Target: a minimum direct gap of 0.39 eV within 0.08 eV, among 13 crystals that contain antimony. Each candidate is calculated in turn with GLLB-SC in GPAW. Before these calculations, each structure was relaxed with PBE.

Already known for all candidates is the mean atomic mass:

```
candidate	structure	mean atomic mass (u)
Na3Li3Sb2	P3m1	42
K2Sn2SbAs	P3m1	85
GeSnSb4Te8	P1	121
Al2Cu2SbPCl2	C2	51
B6Sb	R-3m	27
MgSiSb2	Pna2_1	74
TaFeSb	half-Heusler	120
AlSb	wurtzite	74
InAlSb2	P3m1	96
Al4Sb3As	Amm2	69
GaAlSb2	Pmc2_1	85
Al5InSb6	P31m	82
Tl3SbTe3	R3m	160
```

Earlier results for crystals that contain antimony show that a higher mean atomic mass mostly goes with a smaller minimum direct gap. This guides the choice among the candidates.

For Al4Sb3As, the first candidate, the minimum direct gap is 1.17 eV.

To bring the value down, InAlSb2 with a higher mean atomic mass (96 u) is calculated next: 0.77 eV.

The last two results, joined by a straight line, reach the target at a mean atomic mass of about 122 u. Of the remaining crystals, GeSnSb4Te8 with 121 u is closest. It gives 0.37 eV.

The result is within the tolerance, and this crystal is the one sought.